**Finding the pressure that gives Pt2Si (P6_3/mmc) a chosen volume per atom**

For Pt2Si (P6_3/mmc), the question is which pressure brings the volume per atom to 14.489 Å³ within 0.040 Å³. Calculations with PBEsol in CP2K were used to find out. In practice, runs were possible at the following settings and no others: 0, 3, 6 and 12 GPa.

I started at 0 GPa, which gives 14.623 Å³. It is known that pressure lowers the volume per atom. As the result up to this point was too high, this pointed towards 3 GPa, which gave 14.412 Å³. No setting gave a result within the tolerance. The target of 14.489 Å³ lies between the results for 0 GPa and 3 GPa, which are neighbouring settings, but neither is close enough. The nearer of the two is 3 GPa, with 14.412 Å³, and a straight line between the two results reaches the target at about 1.9 GPa.